# Basal-plane Drude plasma energy of CuPt (R-3m) as a function of pressure

We look for the pressure at which CuPt (R-3m) has a basal-plane Drude plasma energy of 8.342 eV. A deviation of up to 0.020 eV is accepted. Each run is a PBE calculation with VASP 6.6.1. Before these calculations, all structures had been relaxed with PBEsol. Runs are only possible at 0, 5, 10, 15 and 20 GPa.

Run 1 is at 0 GPa and gives 7.938 eV. Run one sat at the edge of the available settings. The value it gave was too low. So the search can only move one way from here. Next up is 5 GPa, which gives 8.055 eV. A straight line through the last two runs reaches the target at about 17.3 GPa. The nearest available setting is 15 GPa, which gives 8.248 eV. A straight line through the last two points hits the target near 19.9 GPa. Running at 20 GPa, the closest setting, gives 8.340 eV. That is close enough to 8.342 eV. We stop after four runs.

Below is a record of each run. The first row is the first run made.

| pressure (GPa) | basal-plane Drude plasma energy (eV) |
|---|---|
| 0 | 7.938 |
| 5 | 8.055 |
| 15 | 8.248 |
| 20 | 8.340 |